### Search over share of Ga replaced by Sc for the Young's modulus of GaCuO2 (R-3m)

Which share of Ga replaced by Sc brings the Young's modulus of GaCuO2 (R-3m) to 164.36 GPa, within 2.00 GPa? PBEsol calculations in VASP 6.6.1 are made at several settings to find out. Runs are available only at 0, 33.3, 66.7 and 100 %.

A first calculation at 100 % yields 125.64 GPa. With the extreme setting, the first result was too low. The search therefore continued on the one remaining side with 33.3 %, which gave 143.05 GPa.

Continuing in the same direction, the next run at 0 % gives 164.02 GPa. This meets the target of 164.36 GPa within the tolerance, and the search stops after three runs.